Using PBE in the unnamed code, I searched for the share of Y replaced by Sc that brings the Young's modulus of YCu (CsCl type) to 104.7 GPa, within 0.8 GPa. The available settings are 0, 25, 50, 75 and 100 %. No runs are possible between or beyond these values.

The first run, at 50 %, gave 92.0 GPa.

The result lies below the target, but one run says nothing about the direction, so I added a run at 100 %. That gave 104.6 GPa.

Since this lies within the tolerance, no further runs were needed. The search took two runs in total.